We look for a crystal with a maximum zone-centre phonon frequency without LO shift of 367.5 cm⁻¹, give or take 20.0 cm⁻¹, among 16 crystals that contain aluminium. The calculations use PBEsol in VASP and are done for one candidate at a time. Earlier calculations give the volume per atom of each candidate, listed in the table below.

```
candidate	volume per atom (Å³)
AlGa2In2Sb5 (I-4m2)	31.05
Al3AgAs2Se2 (P-4m2)	23.55
GaAl3As4 (P-43m)	22.87
ScAlO3 (R-3c)	9.42
LaYAl2O6 (Imm2)	10.47
AlCu2Ru (F-43m)	12.47
TiAlN2 (P4/mmm)	8.92
GaAlP2 (Pmn2_1)	20.28
Al3InAs2P2 (P-4m2)	22.81
Al3GaSb2As2 (Pmm2)	25.90
AlBN2 (Pmc2_1)	8.05
YAlN2 (P-3m1)	11.30
AlGa2AsP2 (Cm)	21.03
AlGa2PN2 (P3m1)	13.67
GaAlN2 (P-6m2)	10.48
KHf2AlO6 (P4/mmm)	13.04
```

For crystals that contain aluminium, earlier results suggest that the maximum zone-centre phonon frequency without LO shift tends to be lower when the volume per atom is larger. We let this guide the search.

We start with AlGa2AsP2. The calculation gives 429.7 cm⁻¹. This is too high, so we turn to a crystal with a larger volume per atom: GaAl3As4, with 22.87 Å³. It gives 371.6 cm⁻¹. That matches the target of 367.5 cm⁻¹, and the search is complete.